The aim is a mean nearest-neighbour distance of 2.5630 Å (tolerance 0.0020 Å) for ErNi4Ag (F-43m), to be reached by varying the biaxial strain in the (001) plane. Calculations use PET-OMat-S in UPET. Calculations are available only at -1.5, -1, -0.5 and 0 %.

The first run, at −0.5 %, gives 2.5762 Å.

The value obtained so far is too high. It is known that stretching a crystal usually moves its atoms apart, so the search moves to −1 % and obtains 2.5629 Å.

No further adjustment is required, as this result meets the tolerance.

An interpolation between runs gives about −0.996 % for exactly 2.5630 Å.